**A search by elastic constant C13 among crystals that contain silicon**

Which of these 9 crystals that contain silicon has an elastic constant C13 of 40.8 GPa, within 3.0 GPa? Each candidate is calculated in turn, with PET-OMat-S in UPET. Earlier calculations give the volume per atom of each candidate:

| candidate | structure | volume per atom (Å³) |
|---|---|---|
| YScSi | I4/mmm | 22.818 |
| FeCo3Si3Ge | R3 | 11.280 |
| TiNiSi4 | R-3m | 14.842 |
| CoNi2PtSi8 | P4mm | 13.872 |
| SrSi2Sn2 | P-3m1 | 27.112 |
| HfPtRuSi2 | I-4m2 | 15.653 |
| Si3SnC2 | I-4m2 | 15.406 |
| MgZr11Si8 | P4/m | 18.678 |
| ZrNbSiC | R3m | 15.298 |

For crystals that contain silicon, a larger volume per atom mostly goes with a lower elastic constant C13. We use this to pick the next candidate.

First candidate: TiNiSi4, giving 72.7 GPa. Since the result is too high, the next candidate has a larger volume per atom. This is MgZr11Si8, with 18.678 Å³. Its result: 81.5 GPa. MgZr11Si8 breaks the rule of thumb. Its result lies further from the target. Other factors besides the volume per atom matter. The search continues. Since the result is too high, the next candidate has a larger volume per atom. This is YScSi, with 22.818 Å³. Its result: 39.6 GPa. This crystal matches the target 40.8 GPa. The search stops after three runs.